Calculations with PET-OMAD-S in UPET are used to find out which share of Si replaced by Pb brings the lattice parameter c of Si3GeSnC3 (Cm) to 5.7419 Å, to within 0.0500 Å. It should be kept in mind that runs are possible only at 0, 33.3, 66.7 and 100 %.

The first run, at 100 %, gives 6.7171 Å. Since the first result was too high and it came from the setting at the very end of the range, the search had to move in the only direction left. This led to 33.3 %, which gave 6.1964 Å.

This moved in the right direction, but not by enough. A run further on, at 0 %, gives 5.7650 Å. With this value inside the tolerance, the search is finished.